The aim is to find the thickness of a hydrogen-capped film with (110) faces at which the minimum direct gap of SiC (zinc blende) reaches 1.851 eV, within 0.040 eV. This is determined by calculations with PBE in GPAW. Calculations can be carried out only at the following settings: 6.2, 9.2, 12.3 and 15.4 Å.

Starting at 15.4 Å, the calculation gives 1.742 eV. The value from the first run was too low, and that run already used an extreme setting. So the search can only go one way. 9.2 Å comes next and gives 2.088 eV. The target is enclosed by the runs at 9.2 Å and 15.4 Å. The setting 12.3 Å lies between them and gives 1.868 eV. This result lies within the tolerance, and the search ended.